The target is a density of 7.010 g/cm³ for CrN (I4/mmm), with a tolerance of 0.030 g/cm³. The setting varied is biaxial strain in the (001) plane. Each run is a PBEsol calculation in VASP. No setting other than -4.5, -3, -1.5 and 0 % is open for a run.

The search starts at 0 %. The result there is 6.493 g/cm³. A value that is too low calls for a change of setting. It is known that stretching a crystal usually lowers its density. This points to -3 %. With -3 %, the value is 6.830 g/cm³. The last two points, joined by a straight line, meet the target at about -4.6 %. The closest setting on offer is -4.5 %. There the value is 6.995 g/cm³. This is within the tolerance of the target. The search ends.